We search for the thickness of a film with (001) faces that brings the mean nearest-neighbour distance of MgSiO3 (C2/m) to 1.6824 Å, allowing 0.0010 Å, using rigid-ion Morse in LAMMPS 22 Jul 2025. Runs are possible only at 5.6, 11.1, 16.7 and 22.2 Å, so the answer is limited to these settings.

At 11.1 Å, the first result is 1.6748 Å.

The first value is too low, and one point gives no direction. The run at 16.7 Å returns 1.6800 Å.

Going further in the same direction, the run at 22.2 Å gives 1.6825 Å.

This is within the tolerance, so the search stops here.